# The density of crystals of space group Pmm2 that contain tin: a screening study

Calculations with r2SCAN in VASP are made one candidate at a time to find which of 10 crystals of space group Pmm2 that contain tin has a density of 10.01 g/cm³, within 0.20 g/cm³. The candidates and their known mean atomic mass are as follows.

| candidate | mean atomic mass (u) |
|---|---|
| Ni6MoSn | 70.85 |
| CuAgPdSn | 99.14 |
| Au12Sn3Sb | 177.60 |
| HfSnPb2O6 | 80.76 |
| NiCu4PdSn2 | 82.09 |
| ZrSnPb2O6 | 72.03 |
| TiSnPb2O6 | 67.70 |
| Si2GeSn | 61.88 |
| InNi3Au3Sn | 125.06 |
| Si2Sn3Pb3 | 129.24 |

The choice of candidates follows a trend seen in earlier results for crystals of space group Pmm2 that contain tin, where a higher mean atomic mass mostly goes with a higher density.

Candidate 1 is HfSnPb2O6, and the result is 9.59 g/cm³. Since the value falls short of the target, a crystal with a higher mean atomic mass is chosen next. This is NiCu4PdSn2, at 82.09 u, which gives 9.67 g/cm³. This is below the target, so the next candidate has a higher mean atomic mass: InNi3Au3Sn, with a mean atomic mass of 125.06 u. It gives 12.11 g/cm³. A linear estimate based on the last two results points to a mean atomic mass of about 88.08 u, and CuAgPdSn, the nearest remaining candidate at 99.14 u, yields 10.08 g/cm³. The search ends here, since this crystal meets the target within the tolerance.